The task is to pick out, from 13 crystals of four elements, a crystal whose effective hole mass is 0.41 mₑ within 0.10 mₑ. Each candidate is calculated in turn with PW91, using SIESTA. Earlier calculations give the band gap for every candidate, as follows:

| candidate | band gap (eV) |
|---|---|
| Mg3Hg2SeS4 (R3m) | 0.5 |
| Y2Al3In3N8 (R-3m) | 1.4 |
| Li2TiWO6 (R3) | 3.6 |
| Na6BrClO2 (Fm-3m) | 2.0 |
| Li2TaNbO6 (R-3) | 2.7 |
| Sc2AlBiO6 (R32) | 1.6 |
| Li4SiGeO6 (Cm) | 3.9 |
| Si2GeSnO8 (C2) | 3.0 |
| Al4Ga2As5P (Cm) | 1.1 |
| Al2In2AsP3 (Cm) | 1.0 |
| La4Se3S2O2 (Amm2) | 1.0 |
| La2BeAs2Te (P-6m2) | 1.2 |
| MgCd4Te2Se3 (R3m) | 0.4 |

For crystals of four elements, earlier results suggest that the band gap and the effective hole mass mostly rise together: a larger band gap tends to mean a larger effective hole mass. I chose the candidates with this in mind.

I started with Y2Al3In3N8, which gave 0.72 mₑ.

The result lies above the target. The next candidate was Al4Ga2As5P, with a smaller band gap of 1.1 eV, and it gave 0.23 mₑ.

From the two latest results, a straight line suggests a band gap of roughly 1.2 eV. Among the remaining candidates, La2BeAs2Te is closest with 1.2 eV. Its result was 0.45 mₑ.

That matches the target of 0.41 mₑ within the tolerance, so this is the crystal I was looking for. It took three runs to find it.